### Screening antimony-doped crystals for a target substitution energy

Using the unnamed code with rVV10, 12 antimony-doped crystals are screened one at a time for a substitution energy of 4.187 eV, within 0.100 eV. Earlier calculations give the change in volume per atom for every candidate, as listed below.

```
candidate   crystal structure                      defect  change in volume (%)
Pt5Te2Se8                C2/m  Sb-doped, cell of 30 atoms                   0.8
Mo2Te3Se                 P3m1  Sb-doped, cell of 36 atoms                  -0.6
GaS                  P6_3/mmc  Sb-doped, cell of 32 atoms                   2.5
WMo3Te4Se4               P3m1  Sb-doped, cell of 36 atoms                  -0.4
HfS3                   P2_1/m  Sb-doped, cell of 32 atoms                   2.1
W3MoTe4Se4                 Pm  Sb-doped, cell of 24 atoms                   2.6
W4Te7Se                  P3m1  Sb-doped, cell of 36 atoms                   2.7
NbS2                 P6_3/mmc  Sb-doped, cell of 24 atoms                   3.6
TaNbPdSe6                  Cm  Sb-doped, cell of 45 atoms                   0.4
GeSnBi4Te8               C2/m  Sb-doped, cell of 28 atoms                  -0.8
MoTeSe                  P-6m2  Sb-doped, cell of 24 atoms                  -0.2
GeBi2Te4                  R3m  Sb-doped, cell of 28 atoms                   1.4
```

Within antimony-doped crystals, the change in volume per atom and the substitution energy have tended to rise together: those with a larger change in volume per atom mostly have a higher substitution energy. This informs the choice.

Run 1: Sb-doped Mo2Te3Se, with 1.017 eV.

Too low. Moving to a larger change in volume per atom, the next candidate is Sb-doped W4Te7Se (2.7 %), which gives 2.704 eV.

That is too low, so a crystal with a larger change in volume per atom is next: Sb-doped NbS2, with a change in volume per atom of 3.6 %. It gives 4.150 eV.

The crystal meets the requirement, so no further candidates are checked. Total: three runs.